The biaxial strain in the (110) plane at which the strain normal to the plane of ScSb (rock salt) comes to 0.404 %, within 0.080 %, is sought. Calculations were performed with PBEsol in the unnamed code. No settings other than -1, -0.5, +0.5 and +1 % were considered in the calculations.

First, a run at +0.5 % is performed, giving -0.396 %. The next run used -0.5 %, which gave 0.398 %. This setting was chosen on the side indicated by physics, since a crystal that is stretched in a plane usually gets thinner across it and the preceding value was too low. The target 0.404 % is thereby reached within the tolerance, and no further runs were made.